# Tuning the mean nearest-neighbour distance of GaP (R-3m) by share of P replaced by N

We searched for the share of P replaced by N that brought the mean nearest-neighbour distance of GaP (R-3m) to 1.7987 Å, to within 0.0200 Å, using MACE-MPA-0 calculations in MACE. Only a fixed set of settings was available for the simulations: 0, 16.7, 83.3 and 100 %.

The initial run was made at 0 % and gave 2.3017 Å. The first run had used the setting at one end of the range, and its value came out too high. That left only settings on one side, so the next run used 16.7 %, which gave 2.1272 Å. The change was in the right direction but too small, so 83.3 % was tried next and gave 1.8051 Å. This matched 1.7987 Å closely enough, and the search was complete.